For Al6SbAs3P2 (Cm), the goal is a lattice parameter b of 12.04 Å, with a tolerance of 0.05 Å. The setting to vary is the share of Al replaced by In, and each run is an r2SCAN calculation in the unnamed code. The available runs cover 0, 16.7, 66.7, 83.3 and 100 % and nothing in between.

The first run, at 83.3 %, gives 12.80 Å. The result lies above the target, and one run cannot tell whether to raise or lower the setting. A second run at 100 % probes this and gives 12.94 Å. The last change was in the wrong direction. A run at 66.7 %, on the other side, yields 12.64 Å. Drawing a straight line through the last two points puts the target near 0 %. The closest setting we can use is 0 %, and it yields 12.04 Å. This lies close enough to the target to end the search.